### Which biaxial strain in the (100) plane gives the wanted density for HfPbO3 (Amm2)

At which biaxial strain in the (100) plane does the density of HfPbO3 (Amm2) equal 9.893 g/cm³, within 0.030 g/cm³? Calculations with PBEsol in CP2K settle it. Settings are fixed in advance. They are -1.2, 0, +1.2 and +2.4 %, and runs are possible at these only.

First run: at 0 %, the value is 10.244 g/cm³. So far the result is too high. Since stretching a crystal usually lowers its density, the search moves to +1.2 %. That run gives 10.074 g/cm³. A linear estimate from the last two runs points to about +2.5 %. The closest setting that can be used is +2.4 %. The result there is 9.914 g/cm³. The target is met. The search ends here, after three runs.